Among 11 crystals that contain germanium, I looked for a longitudinal speed of sound of 10.318 km/s to within 0.100 km/s, calculating one candidate at a time with PET-OMAD-S in UPET. Here is the mean nearest-neighbour distance of each candidate, as found in earlier calculations.

```
candidate      structure  mean nearest-neighbour distance (Å)
Cs4GeSnICl11          Cm                                 2.68
Re2SiGe             P2_1                                 2.43
NaGe3         Cu3Au type                                 2.98
Sr5Ge3H           I4/mcm                                 2.68
GeSeS         I2_12_12_1                                 2.28
Ni4Si5Ge3          P-43m                                 2.37
WGe2              I4/mmm                                 2.67
SiGe4Sn3           P-43m                                 2.51
RuMoGe2             P2_1                                 2.47
Si3GeO8             Pmmm                                 1.79
HfTi3Si2Ge2         Pmm2                                 2.62
```

Earlier results for crystals that contain germanium show that those with a larger mean nearest-neighbour distance mostly have a lower longitudinal speed of sound, and I used this to guide my choice.

First up is Ni4Si5Ge3, with a longitudinal speed of sound of 5.548 km/s. Falling short of the target, I turned to a crystal with a smaller mean nearest-neighbour distance, Si3GeO8 at 1.79 Å. It gives 10.378 km/s. That meets the target of 10.318 km/s, so this crystal is the one.